**Tuning the change in volume per atom of K3Sb (Fm-3m) by pressure**

At which pressure does K3Sb (Fm-3m) reach a change in volume per atom of -5.3 %, within 0.5 %? We determine this by LDA calculations with Quantum ESPRESSO. No settings other than 1, 2, 3 and 4 GPa can be used for a run.

We start at 2 GPa and obtain -9.0 %. This is too low, and one point alone does not tell us which way to move. The second run, at 3 GPa, gives -12.3 %. A straight line through the two latest points gives about 0.9 GPa. We run the nearest available setting, 1 GPa, and get -5.0 %. Since this value is within the tolerance, we stop here, after three runs.